### AlGa6InN8 (Pm): finding the biaxial strain in the (010) plane that gives a chosen band gap

The target is a band gap of 2.06 eV for AlGa6InN8 (Pm), to within 0.02 eV. Runs with r2SCAN in the unnamed code at different values of the biaxial strain in the (010) plane are used to locate it. The available settings for this search are -1, -0.5, 0, +0.5 and +1 %, so the answer has to be taken from these alone.

Starting at +0.5 %, we obtain 1.83 eV.

The value is below the target. Since one run alone does not indicate the direction, we try -0.5 %, which gives 1.98 eV.

A straight line through the last two runs reaches the target at about -1.03 %. The nearest available setting is -1 %, which gives 2.06 eV.

Since this matches the target of 2.06 eV within the tolerance, no further runs are needed.